Which of 11 crystals of space group Cc has a band gap of 2.603 eV, within 0.100 eV? We calculate the band gap with PBEsol in VASP, one candidate at a time.

Earlier calculations give the mean nearest-neighbour distance of each candidate, listed in the table below.

\begin{tabular}{lr}
\hline
candidate & mean nearest-neighbour distance (Å) \\
\hline
GeAs2CO & 1.75 \\
In3AsP2 & 2.56 \\
Al3GaP4 & 2.36 \\
InSbSe3 & 2.61 \\
Al3Sb2As & 2.54 \\
TiAlWSn3 & 2.75 \\
Si2CSO & 1.78 \\
Al2AsP & 2.39 \\
ZrSi2N4 & 1.77 \\
GeO2 & 1.75 \\
ScSbSe3 & 2.72 \\
\hline
\end{tabular}

For crystals of space group Cc, a larger mean nearest-neighbour distance mostly goes with a smaller band gap, according to earlier results. This helps us decide which candidate to try.

Starting with GeO2, we get a band gap of 3.494 eV. We need a lower result, which points to a larger mean nearest-neighbour distance. Al3GaP4, with 2.36 Å, gives 1.458 eV. That is too low, so the next candidate should have a smaller mean nearest-neighbour distance: Si2CSO, with 1.78 Å. It gives 2.659 eV. The result is within the tolerance, and this crystal is the one the search was after.